This workflow searches for the thickness of a film with (010) faces that brings the mean nearest-neighbour distance of Ta3CN2 (Amm2) to 2.0283 Å (tolerance 0.0030 Å). Each run is a PBE calculation in VASP 6.6.1. Runs are possible at 4.6, 9.2, 13.8 and 18.5 Å and at no other setting.

At 13.8 Å, the initial run yields 2.0711 Å. Since the value is too high and one run gives no sense of direction, 9.2 Å is tried next. The result is 2.0574 Å. The step was not large enough. Going on to 4.6 Å gives 2.0287 Å. With this value inside the tolerance, the workflow finishes.